**Screening films with (100) faces for a target ionisation energy**

Search among 12 films with (100) faces for an ionisation energy of 5.96 eV, tolerance 0.08 eV. Method: r2SCAN in VASP 6.6.1, one candidate per run.

The candidates and their band gap, as found in earlier calculations, are as follows.

| candidate | crystal structure | film | band gap (eV) |
|---|---|---|---|
| Cd5Se4S(100) | Imm2 | 6.5 Å | 1.928 |
| Rb2SiI5Br(100) | I4mm | 11.8 Å | 0.727 |
| AlInAsP(100) | Pmn2_1 | 8.2 Å | 1.724 |
| Si2Sn(100) | I-4m2 | 4.1 Å, H-capped | 1.578 |
| Ag2HgGeSe4(100) | I-42m | 11.8 Å | 0.994 |
| AlGa2Sb3(100) | Imm2 | 6.5 Å | 0.269 |
| BiPO4(100) | Cmcm | 10.5 Å | 3.688 |
| Pb4TeSeS2(100) | C2/m | 14.1 Å | 1.448 |
| GaInSb2(100) | Pmn2_1 | 6.7 Å | 0.462 |
| In2AsN(100) | Pmn2_1 | 3.9 Å | 1.796 |
| KAg2AsO4(100) | I-42m | 8.8 Å | 1.084 |
| TiGeO4(100) | I-4m2 | 5.6 Å | 2.635 |

For films with (100) faces, earlier results show a trend: those with a larger band gap mostly have a higher ionisation energy. The search uses this. The first run is on Si2Sn(100). It gives 4.96 eV. Below target. Next candidate: Cd5Se4S(100), whose band gap is larger at 1.928 eV. Result: 5.92 eV. That matches the target of 5.96 eV. This is the crystal sought.